Using PET-MAD-S 1.6 in UPET 0.3.1, we looked for the pressure at which the density of CaF2 (fluorite) equals 3.52 g/cm³ to within 0.03 g/cm³. Only the settings 0, 5, 10 and 20 GPa are available for runs, so the search is limited to these.

Starting from 0 GPa, the result is 3.20 g/cm³.

Our current value is too low. Physics points the way here: pressure raises the density. Following that, we moved to 10 GPa and obtained 3.52 g/cm³. The result is within the tolerance, which completes the search after two runs.